The maximum zone-centre phonon frequency without LO shift of Li3N (P6/mmm) was to be brought to 686.0 cm⁻¹, within 0.5 cm⁻¹, by choosing the biaxial strain in the (0001) plane. Each run used PBEsol in Quantum ESPRESSO. Runs were possible only at -1, -0.5, 0, +0.5 and +1 %.

The search started at 0 %, which gave 681.7 cm⁻¹. The value was below the target. With a single run the direction was unknown, so a second run followed at -0.5 %, giving 679.5 cm⁻¹. A linear estimate from the last two runs put the target near +0.98 %. The run at +1 %, the closest setting available, gave 686.2 cm⁻¹. The tolerance was met at this point, and the search for 686.0 cm⁻¹ was complete.